For HfPtSe4 (P2/m), the aim is a density of 8.38 g/cm³, within 0.01 g/cm³. The question is what biaxial strain in the (100) plane gets there, and PBE+D3(BJ) calculations in GPAW answer it. The calculations can only be run at a fixed set of settings: -1.6, -0.8, 0, +0.8 and +1.6 %.

The first run, at 0 %, gives 8.52 g/cm³. It is well established that stretching a crystal usually lowers its density. Given that the current value is too high, +0.8 % is the natural next choice, and it yields 8.45 g/cm³.

A linear estimate puts the target at about +1.60 %. With +1.6 % as the closest available setting, the calculation returns 8.38 g/cm³. Close enough: the search is complete.